To find a crystal among 12 crystals of space group P-4m2 whose minimum direct gap is 1.023 eV, within 0.100 eV, we run LDA calculations in CP2K for one candidate at a time. The following table gives the formation energy of the candidates, as found in earlier calculations.

```
candidate  formation energy (eV/atom)
YInN2                           −0.98
TiSi2SnO8                       −2.59
Mg2SeS                          −1.30
Zn3CdS4                         −0.86
ZnCdTe2                         −0.39
Al6AsP5                         −0.61
Ga6AsP5                         −0.41
Si2GeSnO8                       −2.22
Zn3CdO4                         −1.49
GaAlN2                          −1.28
AlGaIn2N4                       −0.69
In6AsP5                         −0.21
```

The choice is guided by a trend seen in earlier results for crystals of space group P-4m2: a higher formation energy mostly comes with a smaller minimum direct gap. The first candidate is Mg2SeS, and its minimum direct gap comes out as 2.526 eV. Being above the target, this points to a higher formation energy, so we try ZnCdTe2 at −0.39 eV/atom. It yields 0.906 eV. A straight line through the last two results puts the target at a formation energy of about −0.46 eV/atom. Of the remaining candidates, Ga6AsP5 comes nearest with −0.41 eV/atom, and it gives 1.384 eV. Here the search comes to an end without success. According to the guiding rule and the values computed so far, the wanted crystal should have a formation energy from −0.41 eV/atom to −0.39 eV/atom, but no untried candidate lies in that range. The nearest result was that of ZnCdTe2, 0.906 eV.